The question: at which strain along [001] under uniaxial stress does the volume per atom of ZnSe (zinc blende) reach 23.549 Å³, within 0.010 Å³? We answer it with PET-OMat-S calculations in UPET 0.3.1. The available settings are -2.4, -1.6, -0.8 and 0 %. No other values can be run.

First run: 0 %. Result: 23.636 Å³.

We try -0.8 % next, because the value is too high and stretching a crystal usually gives it more volume. The run gives 23.584 Å³.

Draw a straight line through the last two points. It hits the target near -1.34 %. The next run is at -1.6 % and gives 23.529 Å³.

The search ends without a match. The target of 23.549 Å³ falls between the results for -1.6 % and -0.8 %. These are neighbouring settings, but both miss the tolerance. We report -1.6 %, which gives 23.529 Å³. Linear interpolation puts the target near -1.31 %.